**Finding a crystal with a target band gap among crystals of four elements**

Among 10 crystals of four elements, which has a band gap of 0.927 eV, within 0.100 eV? To find out, we calculated the band gap of one candidate at a time with PBEsol in VASP.

Earlier calculations give the formation energy of every candidate. These values are collected in the table below.

```
candidate    structure  formation energy (eV/atom)
Y2In3BN6            Cm                       -0.50
Zn3HgSeS3           Pm                       -0.59
HfNiPt2Si4          Pm                       -0.58
Sr3Zr2RuO9       P-3m1                       -2.89
Li2CrGeS6           R3                       -0.53
ScAlSi2O7           C2                       -3.11
Ca4SbPO           Amm2                       -1.69
NaLaHf2O6       P4/mmm                       -3.36
Ba3NbAlO7         I4mm                       -2.95
CdSn2Pb3Se6       Cmmm                       -0.48
```

For crystals of four elements, earlier results indicate that the band gap is mostly smaller where the formation energy is higher. The choice of candidates follows this trend.

1. The first candidate is NaLaHf2O6, whose band gap comes out as 3.540 eV.
2. This is above the target, so we turned to Ca4SbPO, whose formation energy of -1.69 eV/atom is higher. Its result is 0.944 eV.

This crystal therefore meets the requirement, and no further candidates need to be calculated.